The task is to identify, among 8 crystals that contain aluminium, a crystal whose Young's modulus equals 54.6 GPa within 5.0 GPa. Calculations are performed with MACE-MPA-0 in MACE for one candidate at a time.

For each candidate, the volume per atom is already known from previous calculations, as the table shows.

```
candidate            volume per atom (Å³)
ZrAlInNi2 (Cmmm)                    16.23
Al4SbAsP2 (Cm)                      23.21
TiAl2Co (R3m)                       14.45
TaNbAl2O8 (I-4m2)                   11.01
Al2Ga3InSb4As2 (C2)                 23.15
AlGa (Aem2)                         19.79
ScAl6GaN8 (F-43m)                   11.28
AlIn2TlSbAs3 (Cm)                   29.87
```

The choice of candidate follows a trend seen in earlier results for crystals that contain aluminium: where the volume per atom is larger, the Young's modulus is mostly lower. We begin with TaNbAl2O8, and the calculation gives 178.2 GPa. To bring the value down toward the target, a crystal with a larger volume per atom is chosen next: Al4SbAsP2, at 23.21 Å³, which gives 89.5 GPa. From the last two results on a straight line, the target lies at about 28.01 Å³ in volume per atom. The run on AlIn2TlSbAs3 (29.87 Å³) gives 50.5 GPa. Since the value falls inside the tolerance, the search ends here with this crystal as the one sought.